We seek, among 11 crystals of space group P-3m1, a crystal whose formation energy equals -1.417 eV/atom to within 0.060 eV/atom, calculating the formation energy of each candidate in turn with CP2K 2026.2 using optB88-vdW.

Previous calculations have established the mean nearest-neighbour distance for each candidate, and the table that follows gathers these results.

```
candidate  mean nearest-neighbour distance (Å)
HfSeS                                     2.59
CaLa2Sc                                   3.50
Ta4W5                                     2.75
ZrNb2N3                                   2.23
Ge2Sb2Te5                                 3.05
TiSn2S6                                   2.56
Zr2HfN3                                   2.27
Hf2CN4                                    1.72
Ge3Se2S4                                  2.51
Al2Ge2Te5                                 2.90
Sn3Se2S4                                  2.68
```

Among crystals of space group P-3m1, earlier results indicate that a larger mean nearest-neighbour distance mostly goes together with a higher formation energy, which served as a guide in selecting the next candidate. Beginning with CaLa2Sc, one obtains a formation energy of 0.092 eV/atom. Too high a result leads next to TiSn2S6, whose mean nearest-neighbour distance of 2.56 Å is smaller, and the calculation gives -0.801 eV/atom. The linear estimate points to a mean nearest-neighbour distance of about 1.91 Å, and among the crystals still available Hf2CN4, at 1.72 Å, lies closest. It gives -1.425 eV/atom. This value matches the target of -1.417 eV/atom within the tolerance, so this crystal is the one sought.